At which pressure does the c-axis Drude plasma energy of Zr2Ag (I4/mmm) come to 4.601 eV, within 0.020 eV? Calculations with PBEsol, run in VASP, are used to answer this. Runs can be performed at the following settings only: 0, 1.5, 3, 4.5 and 6 GPa.

The first run is made at 0 GPa. Result: 4.536 eV. An extreme setting was used first and produced a result below the target. Only one side of the range is left to search. 3 GPa gave 4.685 eV. A linear estimate from the last two runs puts the target near 1.3 GPa. The closest setting available is 1.5 GPa, which gives 4.597 eV. With this, the target of 4.601 eV is matched within the tolerance. The search ends here.